The task here is to find the biaxial strain in the (11-20) plane at which MgHCl (P6_3/mmc) has a band gap of 2.844 eV, allowing 0.007 eV either way. The calculations use PBEsol in GPAW 26.7.0. For this question, I am limited to 0, +0.75, +1.5 and +2.25 %.

I start with a run at 0 % and obtain 2.897 eV. Since I began at an extreme setting and the value was too high, every remaining candidate lies on one side of it. I therefore move to +0.75 % and obtain 2.847 eV. That meets the tolerance, and the search is complete.